Target electron affinity for MnBiSbTe4 (single layer): search over the biaxial strain in its plane

Calculations with PBE in GPAW are used to find at which biaxial strain in its plane the electron affinity of MnBiSbTe4 (single layer) comes to 4.2 eV, within 0.1 eV. Calculations can be done at 0, +1.2, +2.4 and +3.6 % only.

A first calculation at +2.4 % yields 4.4 eV. Too high. A second run at 0 % is needed to see the trend. It gives 4.0 eV.

Drawing a straight line through the last two results gives about +1.2 %. At +1.2 %, the nearest setting, the result is 4.2 eV. This is within the tolerance, so the search ends.

The full list of runs is given below, in run order.

```
strain (%)  electron affinity (eV)
2.4                            4.4
0                              4.0
1.2                            4.2
```